My question here is simple: what biaxial strain in the (0001) plane brings the density of AlCuAsCl (R3m) to 4.05 g/cm³, give or take 0.01 g/cm³? To find out, I ran PBEsol+U calculations in VASP. The settings available to me were limited to -2.4, -1.2, 0, +1.2 and +2.4 %.

My first run, at 0 %, gives 3.92 g/cm³. So far the value was too low. It is well established that stretching a crystal usually lowers its density, so the next setting to try was -1.2 %, and it gave 3.98 g/cm³. By a straight line through the last two points, the target should lie around -2.6 %. At -2.4 %, the nearest setting, the result is 4.05 g/cm³. That meets the target: at -2.4 %, the value is 4.05 g/cm³, after three runs in total.